I tried to determine the biaxial strain in the (010) plane at which AlGa3O6 (Cm) reaches a volume per atom of 10.379 Å³, allowing a deviation of 0.020 Å³. All runs were done with PET-OMAD-S in UPET 0.3.1. My calculations are limited to the settings -1, 0, +1 and +2 %.

My first run, at 0 %, gave 10.234 Å³.
The value so far was too low. Since stretching a crystal usually gives it more volume, I moved to +1 %, which gave 10.386 Å³.
The result is within the tolerance, which ended the search after two runs.
If I interpolate between the runs, exactly 10.379 Å³ would be reached at about +0.95 %.